### Finding the strain along [001] under uniaxial stress that gives Sr2ZrTiO6 (I4/m) a chosen transverse strain

To find where the transverse strain of Sr2ZrTiO6 (I4/m) equals -0.34 % within 0.03 %, we vary the strain along [001] under uniaxial stress and calculate each setting with rigid-ion Morse in LAMMPS. We compute this quantity only at -1, -0.5, +0.5 and +1 %.

Starting at -0.5 %, we obtain a value of 0.17 %. With the current value too high, we turn to +1 %, because a crystal that is stretched in one direction usually shrinks across it. This run yields -0.32 %. The result meets the tolerance, and no further runs are needed.